Task: determine the biaxial strain in the (001) plane for which the volume per atom of Tl2SnTe3 (C2/m) equals 35.00 Å³ to within 0.10 Å³, using rev-vdW-DF2 calculations in VASP 6.6.1. Only -2.4, -1.2, 0, +1.2 and +2.4 % may be used as settings for the runs.

We start at 0 % and obtain 35.53 Å³. The current result is too high. Given that stretching a crystal usually gives it more volume, -1.2 % is the sensible next choice, and it yields 34.99 Å³. This is within the tolerance of the target, so the search ends here.